We search 14 crystals of space group Fm-3m that contain oxygen for a volume per atom of 14.53 Å³, allowing 0.10 Å³. The candidates are calculated one after another with SevenNet-l3i5, using SevenNet. Below, each candidate is listed with its mean atomic mass, which is known beforehand.

| candidate | mean atomic mass (u) |
|---|---|
| Ba2TiNbO6 | 51.1 |
| SrCaHf2O6 | 58.1 |
| Ba2TiPbO6 | 62.6 |
| ScTaGe2O6 | 46.7 |
| Sr2NiReO6 | 51.6 |
| Sr2NbPbO6 | 57.1 |
| Sr2ZnReO6 | 52.3 |
| SrIrPb2O6 | 79.0 |
| SrTi2SnO6 | 39.8 |
| SrTa2PbO6 | 75.3 |
| Ca2MgTeO6 | 32.8 |
| Ba2InSbO6 | 60.7 |
| Sr2HfTiO6 | 49.8 |
| ZrSnPb2O6 | 72.0 |

For crystals of space group Fm-3m that contain oxygen, earlier results show that mean atomic mass and volume per atom mostly rise together: a higher mean atomic mass usually means a larger volume per atom. The choice follows from this. We begin with Sr2ZnReO6. Its volume per atom comes out as 12.93 Å³. To bring the value up, we pick a crystal whose mean atomic mass is higher: ZrSnPb2O6, at 72.0 u. The result is 14.47 Å³. Its value matches the target of 14.53 Å³ within the tolerance, and the search stops after two runs.